**Matching a required elastic constant C44 within a set of crystals of space group Fm-3m that contain hydrogen**

Using PBEsol in VASP 6.6.1, the elastic constant C44 is calculated for one candidate after another, in order to find which of 8 crystals of space group Fm-3m that contain hydrogen reaches 40.59 GPa within 0.80 GPa.

Earlier calculations give the following values of formation energy for the candidates.

| candidate | formation energy (eV/atom) |
|---|---|
| Zn2FeH6 | 0.0072 |
| Ca2OsH6 | -0.6578 |
| Sr2FeH6 | -0.5792 |
| Cs2LiAlH6 | -0.2736 |
| Mg2FeH6 | -0.3818 |
| Cs2CdPbH6 | -0.0074 |
| ScBiH6 | 0.2272 |
| Ca2FeH6 | -0.6233 |

Among crystals of space group Fm-3m that contain hydrogen, the elastic constant C44 has in earlier results mostly fallen as the formation energy rises, and the search is guided accordingly.

For Sr2FeH6, the first candidate, the calculation gives 30.04 GPa.

As the value falls short of the target, the next candidate should have a lower formation energy. This is Ca2OsH6, at -0.6578 eV/atom, which gives 40.17 GPa.

The search is thus complete: this crystal meets the requirement within the tolerance.